Using PBEsol in Quantum ESPRESSO, we search for the share of Zn replaced by Mg at which the formation energy of Zn3CdSe2S2 (Cmm2) equals −0.67 eV/atom to within 0.02 eV/atom. The only settings at which we can run the calculation are 0, 33.3, 66.7 and 100 %.

The search opens with a run at 100 %, which gives −1.13 eV/atom. The first run was made at one end of the range of settings, and its value came out too low. Only settings on one side of it are left to try, so we turn next to 33.3 %, which gives −0.83 eV/atom.

The last step went in the right direction but not far enough, so we move further on, to 0 %. It gives −0.68 eV/atom. This meets the target of −0.67 eV/atom within the tolerance, which brings the search to an end.

To summarise the procedure, the table lists every run described so far, in the sequence in which it was performed.

```
share replaced (%)  formation energy (eV/atom)
100                                      −1.13
33.3                                     −0.83
0                                        −0.68
```